Find, with r2SCAN in VASP, the pressure that gives TaVMoO8 (Cm) a volume per atom of 12.96 Å³ within 0.04 Å³. The available settings are 0, 2.5, 5, 7.5 and 10 GPa, and no others.

The run at 0 GPa comes out at 13.36 Å³. Pressure lowers the volume per atom. With the value too high, the search moves to 2.5 GPa, which gives 13.14 Å³.

The last two runs, joined by a straight line, point to about 4.5 GPa. At 5 GPa, the closest available, the result is 12.95 Å³. This is within the tolerance of the target, so the search ends.